### Lattice parameter a of Al2Ga2AsP3 (Amm2) as a function of share of Ga replaced by In

For Al2Ga2AsP3 (Amm2), the lattice parameter a depends on the share of Ga replaced by In. This search finds the share of Ga replaced by In that gives a lattice parameter a of 4.009 Å, within 0.007 Å. The calculations are done with PET-OMAD-S in UPET. Only the settings 0, 25, 50, 75 and 100 % are available for runs.

A first calculation is made at 100 %. It returns 4.045 Å. With 75 %, the second run gives 4.013 Å. It is chosen because the first run, made at the end of the range, gave a value that is too high. Only one side of the range was left to search. The target of 4.009 Å is reached within the tolerance. The search stops after two runs.